For LaLuTa2O8 (C2), the biaxial strain in the (100) plane is sought that gives a minimum direct gap of 3.909 eV to within 0.007 eV. Each setting is evaluated with LDA in VASP. The calculations start from structures previously relaxed with PBEsol. Runs can be carried out at -3.6, -2.4, -1.2 and 0 %, and at no other settings.

A first calculation is made at 0 % and gives 3.953 eV. Because the opening run at the extreme end of the range already produced a value above the target, the search could move in one direction only. At −2.4 % the result was 3.868 eV. Drawing a straight line through the two most recent results puts the target near −1.2 %. The closest setting that can be used, −1.2 %, yields 3.913 eV. In total three runs were needed, as this result falls within the tolerance.